Which of 10 single layers has an electron affinity of 6.23 eV, within 0.05 eV? The electron affinity is calculated for one candidate at a time with PW91 in Quantum ESPRESSO. PBEsol was used for the preceding structure relaxation. The band gaps of the candidates come from earlier calculations. They are as follows.

| candidate | band gap (eV) |
|---|---|
| GaS | 2.6 |
| Bi3SbTe6 | 0.9 |
| SiGe5P6 | 1.8 |
| ZrIN | 0.7 |
| ZrNCl | 1.9 |
| GaTe | 1.5 |
| GaSe | 2.1 |
| HfSnS4 | 0.3 |
| SiGe10P12C | 1.3 |
| HfSeS | 0.8 |

Earlier results for single layers show that a larger band gap mostly goes with a smaller electron affinity. This guides the choice of candidates.

The first run is for Bi3SbTe6. Its electron affinity is 4.33 eV. Too low. HfSnS4 is chosen next for its smaller band gap of 0.3 eV. The result is 6.26 eV. That is close enough to 6.23 eV. This crystal is the one looked for.